For AlGa2InSb4 (Pm), the share of Sb replaced by As is changed until the lattice parameter a comes to 6.752 Å, within 0.030 Å. Method: PET-MAD-S 1.6. Program: UPET. Runs are available only at 0, 25, 50, 75 and 100 %.

First run: 25 %, giving 7.142 Å.

The value is above the target. With one run the direction is not known, so the second run is at 75 %. Result: 6.880 Å.

By a straight line through the last two results, the target lies near 99 %. So the next run is at 100 %. It gives 6.734 Å.

This meets the target of 6.752 Å. No further runs.